The question is which of 11 sheets that contain sulfur reaches an ionisation energy of 7.0 eV, within 0.1 eV. Each candidate is calculated in turn, with HSE06 in VASP. These calculations start from structures relaxed with another method, PBE.

Earlier calculations give the band gap of each candidate. The table lists them.

| candidate | band gap (eV) |
|---|---|
| Hf2Se3S | 1.39 |
| Hf2SeS3 | 1.70 |
| NbCoS4 | 1.20 |
| Hf3Se5S | 1.43 |
| Zr3HfS8 | 2.01 |
| Y2Te2S | 1.35 |
| ZrHf2SeS5 | 1.79 |
| GeSn2S6 | 2.09 |
| Ga2In2TeS3 | 1.95 |
| SiSn2S6 | 2.14 |
| ZnS | 3.83 |

Earlier data on sheets that contain sulfur: band gap and ionisation energy mostly rise together. So a larger band gap points to a higher ionisation energy. This guides the selection.

Start with SiSn2S6. The run gives 7.3 eV. This is too high. The next choice is Hf2SeS3, whose band gap is smaller, at 1.70 eV. It gives 6.6 eV. A straight line through the last two results puts the target at a band gap of about 1.95 eV. Closest among those left is Ga2In2TeS3 (1.95 eV), which gives 6.0 eV. The result for Ga2In2TeS3 moved away from the target. This goes against the rule of thumb. So the band gap is not all that counts. The search goes on. Since the result was too low, we chose GeSn2S6, with a larger band gap of 2.09 eV. It gave 7.3 eV. Above the target. Next candidate: Zr3HfS8, with a smaller band gap of 2.01 eV. Result: 7.0 eV. This is the crystal we were looking for. No further candidate is needed.